For SiGeN2O (P2_1), we search for the biaxial strain in the (001) plane that gives a mean nearest-neighbour distance of 1.686 Å, within 0.001 Å. Each run uses LDA in VASP 6.6.1. We pick the answer from -2.4, -1.2, 0, +1.2 and +2.4 %, because those are the only settings we can run.

We start at 0 % and get 1.690 Å.

With the value too high, we turn to −2.4 %, because stretching a crystal usually moves its atoms apart. This run gives 1.684 Å.

A straight line through the last two points meets the target at roughly −1.6 %. At −1.2 %, the nearest setting, we get 1.686 Å.

That is within the tolerance, so no further runs are needed.